Matching a chosen degree of spin polarisation near the Fermi level within a set of crystals that contain oxygen

Which of these 15 crystals that contain oxygen reaches a degree of spin polarisation near the Fermi level of 41.66 %, to within 4.00 %? To find out, we run revPBE calculations in SIESTA 5.4.2, one crystal after another. We started from structures that had been relaxed with PBEsol. We already have the mean atomic mass of all candidates. Here it is:

| candidate | mean atomic mass (u) |
|---|---|
| BaRuO3 (cubic perovskite) | 57 |
| CaFeSO (P6_3mc) | 36 |
| CoCuO4 (Cmmm) | 31 |
| HfRuSn2O6 (P4/mmm) | 61 |
| VAlO3 (R32) | 25 |
| SrTi3O6 (R32) | 33 |
| La2MoN2O2 (P-6m2) | 62 |
| La2AlNiO6 (P4/mmm) | 46 |
| TiNbO4 (I-4m2) | 34 |
| La2TiFeO6 (P4/mmm) | 48 |
| La2AlRuO6 (P4/mmm) | 50 |
| VO2 (P4_2/mnm) | 28 |
| Ba2TaFeO6 (P4/mmm) | 61 |
| Ba2MnFeO6 (P4/mmm) | 48 |
| VSbO4 (Cmmm) | 39 |

Earlier results for crystals that contain oxygen show that those with a higher mean atomic mass mostly have a lower degree of spin polarisation near the Fermi level. This guides which candidate to try next.

For Ba2TaFeO6, the first candidate, we get 52.42 %. Above target. Going to a higher mean atomic mass, we calculate La2MoN2O2 (62 u) and get 39.63 %. The result lies within the tolerance, which makes this crystal the answer.